Problem: which of 8 crystals of space group R-3m has a volume per atom of 30.595 Å³, to within 0.700 Å³? We calculate the volume per atom with PET-OMAD-S in UPET, one candidate at a time. The table lists the mean atomic mass of the candidates, which is known in advance.

| candidate | mean atomic mass (u) |
|---|---|
| SrPb3 | 177 |
| HfVN2 | 64 |
| AlIn4Sb4As | 105 |
| Sr2InCdHg4 | 151 |
| ScGaN2 | 36 |
| LiSbTe2 | 96 |
| InAgO2 | 64 |
| Ag4Au | 126 |

Among crystals of space group R-3m, a higher mean atomic mass has so far mostly gone with a larger volume per atom. This guides the choice of the next candidate.

Our first candidate, InAgO2, gives 14.677 Å³.

With the value too low, the next choice is Sr2InCdHg4, which has a higher mean atomic mass of 151 u and gives 25.247 Å³.

As the value falls short of the target, the next candidate is chosen with a higher mean atomic mass. This is SrPb3 (177 u), which yields 30.606 Å³.

So this is the crystal we were looking for.